At what strain along [0001] under uniaxial stress does the minimum direct gap of InAlN2 (P3m1) come to 1.685 eV, within 0.020 eV? I answered this with GLLB-SC calculations in GPAW 26.7.0. Prior to the calculations reported here, each structure was relaxed with PBE. In practice, runs were possible at the following settings and no others: 0, +1, +2 and +3 %.

I started at 0 %, which gives 1.905 eV. The first run used the setting at one end of the available range, and the value it gave was too high. This meant that only the settings on one side of it were left to try, so the next run used +1 %, which gave 1.795 eV.

A straight line through the last two runs reaches the target at about +2.0 %. The nearest available setting is +2 %, which gives 1.678 eV. This is within the tolerance, so the search ended here.

The following table brings together all of the runs, listed in the order they were completed.

```
strain (%)  minimum direct gap (eV)
0                             1.905
1                             1.795
2                             1.678
```